Pressure and the lattice parameter a of HfSn3O8 (I-42m)

Sought here is the pressure at which HfSn3O8 (I-42m) attains a lattice parameter a of 5.002 Å, within 0.003 Å, as calculated with PBEsol in VASP. At present, runs can be set up at 0, 2.5, 5, 7.5 and 10 GPa only.

Starting at 0 GPa, the calculation yields 5.044 Å. Because pressure usually shortens the lattice parameters, a value that is too high calls for a move toward 2.5 GPa. The run there gives 5.027 Å. The last step went the right way but not far enough, so the next run is at 5 GPa, further on. It gives 5.011 Å. According to a straight line through the last two runs, about 6.4 GPa should meet the target. The run at 7.5 GPa, the closest setting, gives 4.995 Å. Neither 5 GPa nor 7.5 GPa comes within the tolerance, although their results enclose 5.002 Å and no setting lies between them. Of the two, 7.5 GPa is closer, with 4.995 Å. Interpolating linearly gives about 6.4 GPa as the point where 5.002 Å would be reached.